Screening films that contain oxygen for a target ionisation energy

Among 10 films that contain oxygen, the aim is to find one whose ionisation energy is 2.80 eV, within 0.09 eV. Each candidate is calculated in turn with HSEsol using the unnamed code. Before these calculations, the structures were relaxed with a different method, r2SCAN. Earlier calculations give the band gap of each candidate, as listed below.

| candidate | crystal structure | film | band gap (eV) |
|---|---|---|---|
| NaIO4(001) | I4_1/a | 5.7 Å | 4.358 |
| LiNbO3(001) | C2/c | 14.7 Å | 4.097 |
| TaVO5(010) | P2_1/m | 7.5 Å | 3.148 |
| TiZnO3(0001) | R-3 | 4.6 Å | 4.525 |
| MgZnO2(010) | C2/m | 7.5 Å | 2.370 |
| ThSiO4(110) | I4_1/amd | 5.0 Å | 5.309 |
| CdO(001) | P4_2/mnm | 7.2 Å | 1.764 |
| Mg3Zn2CdO6(10-10) | P31m | 5.0 Å | 3.556 |
| Cs2O(11-20) | R-3m | 10.3 Å | 1.693 |
| MgTiO3(0001) | R-3 | 4.6 Å | 5.027 |

In earlier results for films that contain oxygen, band gap and ionisation energy have mostly risen together, a larger band gap going with a higher ionisation energy. This helps decide which candidate to try. First, TiZnO3(0001) is calculated. Its ionisation energy is 6.97 eV. Since the value is too high, the search turns to a smaller band gap, choosing CdO(001) (1.764 eV). It gives 6.60 eV. That is too high, so a crystal with a smaller band gap comes next: Cs2O(11-20), whose band gap is 1.693 eV. It gives 2.78 eV. That matches the target of 2.80 eV, and the search stops with this crystal.